Finding the biaxial strain in the (10-10) plane that gives AlSb (wurtzite) the wanted density

Here the target is a density of 4.13 g/cm³ for AlSb (wurtzite), within 0.01 g/cm³, and the quantity we vary is the biaxial strain in the (10-10) plane. Calculations are done with PBE in CP2K. Keep in mind that calculations are available only at -2, -1, 0, +1 and +2 %, so the answer has to be one of these settings.

The first run, at +2 %, gives 3.96 g/cm³.

So far the result is too low. Recall that stretching a crystal usually lowers its density. Following that, we try 0 % next and obtain 4.08 g/cm³.

From the last two runs, a linear estimate gives roughly -0.8 %. The closest available choice is -1 %, where we find 4.13 g/cm³.

This is within the tolerance, so the search stops here.